Screening crystals of space group P2/m that contain copper for a wanted Debye temperature

The question for this entry: which of 11 crystals of space group P2/m that contain copper has a Debye temperature of 378.5 K, within 10.0 K? We calculate the Debye temperature with SevenNet-l3i5 in SevenNet 0.13.0, one candidate at a time.

The table below lists the mean nearest-neighbour distance of each candidate, taken from earlier calculations.

| candidate | mean nearest-neighbour distance (Å) |
|---|---|
| Co4NiCu2Pt | 2.51 |
| Mg4GaCuO6 | 2.03 |
| AlInCu2O4 | 1.91 |
| Co2CuPt | 2.56 |
| Co3Ni2Cu3 | 2.48 |
| CuAgAu2Sn4 | 2.79 |
| AlGaCu2O4 | 1.90 |
| CoCuAu2Sn4 | 2.66 |
| Co2NiCu | 2.48 |
| Co3Ni4Cu | 2.46 |
| Co3Cu5 | 2.48 |

Earlier results for crystals of space group P2/m that contain copper show that those with a larger mean nearest-neighbour distance mostly have a lower Debye temperature. We use this to guide the choice among the candidates.

We start with Co3Ni4Cu, which gives 471.1 K. To bring the value down we choose a larger mean nearest-neighbour distance: Co2CuPt has 2.56 Å and gives 329.2 K. The linear estimate says a mean nearest-neighbour distance of about 2.53 Å. We pick Co4NiCu2Pt, whose mean nearest-neighbour distance of 2.51 Å is the closest available, and obtain 377.9 K. That meets the target of 378.5 K within the tolerance, and the search stops here.